For Ga2AsP (P-4m2), the density depends on the biaxial strain in the (001) plane. Runs with PBEsol in VASP 6.6.1 find the biaxial strain in the (001) plane that gives 4.891 g/cm³, within 0.010 g/cm³. The choice of setting is limited to -2, -1, 0, +1 and +2 %.

At +2 %, the first run gives 4.675 g/cm³. Result so far: too low. From physics, stretching a crystal usually lowers its density. The search therefore continues with +1 %, which gives 4.723 g/cm³.

From the last two runs, a straight line puts the target at about −2.5 %. At −2 %, the closest setting, the run gives 4.885 g/cm³. This is within the tolerance. The search ends.